The shortest interatomic distance of Lu (hcp) is to be brought to 3.462 Å, within 0.004 Å. The required uniaxial strain along z is found by runs with PBE, done in the unnamed plane-wave code. No settings other than -3, -2.5, -2, -1.5, -0.5, 0, +0.5, +1, +1.5, +2 and +2.5 % can be used for the runs.

A first run at 0 % gives 3.407 Å. +1 % is chosen next. The reason is that the current value is too low and stretching a crystal usually moves its atoms apart. The run at +1 % gives 3.430 Å. A straight line through the last two results points to about +2.39 %. The closest available setting, +2.5 %, gives 3.463 Å. This is within the tolerance, and the search ends.